Question: which of 11 films with (100) faces reaches a band gap of 3.85 eV, within 0.10 eV? I answer it one calculation at a time, with HSE06 in the unnamed plane-wave code. The mean nearest-neighbour distance of every candidate is already known from earlier calculations. I list them here.

| candidate | crystal structure | film | mean nearest-neighbour distance (Å) |
|---|---|---|---|
| Ca2SnO4(100) | Pbam | 14.3 Å | 2.13 |
| MgZn2Hg2Te5(100) | I-4m2 | 4.5 Å | 2.66 |
| Ba2Cu2O3(100) | C2/m | 6.5 Å | 1.97 |
| Cd4HgTe4Se(100) | Imm2 | 4.5 Å | 2.70 |
| Sr2TiO4(100) | I4/mmm | 3.9 Å | 2.04 |
| SrO2(100) | Cmcm | 7.7 Å | 1.80 |
| Cu2GeSe2S(100) | Cmc2_1 | 17.3 Å | 2.30 |
| LaZnPO(100) | P4/nmm | 12.0 Å | 2.35 |
| LaBiTeO2(100) | I4mm | 6.1 Å | 2.44 |
| CdHg2Se2S(100) | Cmc2_1 | 19.2 Å | 2.58 |
| Ag2SiSe3(100) | Cmc2_1 | 18.0 Å | 2.38 |

I rely on a trend seen in earlier results for films with (100) faces: a larger mean nearest-neighbour distance usually means a smaller band gap. First candidate: LaBiTeO2(100). Result: 0.71 eV. Below target. The next choice is Ba2Cu2O3(100), with a smaller mean nearest-neighbour distance of 1.97 Å, giving 3.06 eV. A straight line through the last two results puts the target at a mean nearest-neighbour distance of about 1.81 Å. Of those left, SrO2(100) comes nearest, at 1.80 Å. It gives 3.88 eV. This is the crystal I was looking for.